Which of 12 crystals of space group Cm that contain antimony has a band gap of 0.572 eV, within 0.020 eV? Candidates were calculated one at a time using LDA in CP2K. Structural relaxation had been done separately, with PBEsol. The candidates and their known mean atomic mass were as follows.

```
candidate      mean atomic mass (u)
Ca2Mg3CdSb4                    75.3
Al2Ga3Sb4As                    82.5
InAlSb2                        96.3
LaSb3O8                        52.7
AlIn2Sb2P                      88.5
GaInSbP                        84.3
Ga5SbAs2P2                     68.2
Ge2Sb2Te3Se2                  103.3
GaIn4Sb2As3                    99.7
Al5In2Sb6As                    83.6
Al2GaBSb2As2                   66.0
Al5In2Sb3AsP3                  64.1
```

The candidates were ordered using a trend found in earlier results for crystals of space group Cm that contain antimony: those with a higher mean atomic mass mostly had a smaller band gap. Al2Ga3Sb4As was calculated first. Its band gap came out at 0.372 eV. Since the value fell short of the target, Ca2Mg3CdSb4 was chosen for its lower mean atomic mass of 75.3 u. The result was 0.575 eV. This crystal fulfilled the target, 0.572 eV, and the search ended after two runs.